The target is a longitudinal speed of sound of 5.981 km/s for Ir (fcc), with a tolerance of 0.060 km/s. The setting varied is the share of Ir replaced by Ru. Each run uses PET-OMAD-S in UPET. Calculations could be carried out at 0, 25, 50, 75 and 100 % and at no other settings.

The first run, at 0 %, gives 5.675 km/s. Since the first setting lies at one end of the range, a result that is too low leaves only one side open. The search moves to 50 %. This run gives 6.206 km/s. By a linear estimate, the target lies at roughly 29 %. The run is made at 25 %, the nearest available setting. It returns 5.972 km/s. The tolerance is met, and the search stops after three runs.

The table below lists all runs described above, in the order in which they were made.

| share replaced (%) | longitudinal speed of sound (km/s) |
|---|---|
| 0 | 5.675 |
| 50 | 6.206 |
| 25 | 5.972 |